Finding the biaxial strain in the (001) plane that gives TiWO4 (Cmmm) a target strain normal to the plane

At which biaxial strain in the (001) plane does the strain normal to the plane of TiWO4 (Cmmm) reach 1.018 %, within 0.200 %? I answer this with revPBE calculations in SIESTA. My calculations cover -1.5, -0.75, +0.75 and +1.5 % and nothing else.

At −0.75 %, the first result is 0.705 %. So far the result is too low, and a crystal that is stretched in a plane usually gets thinner across it. I therefore tried −1.5 % next and got 1.483 %. The search ends without a match. The target, 1.018 %, falls between the results for the neighbouring settings −1.5 % and −0.75 %, and neither result is within the tolerance. My best run is −0.75 %, with 0.705 %. A linear estimate between the two gives about −1.05 %.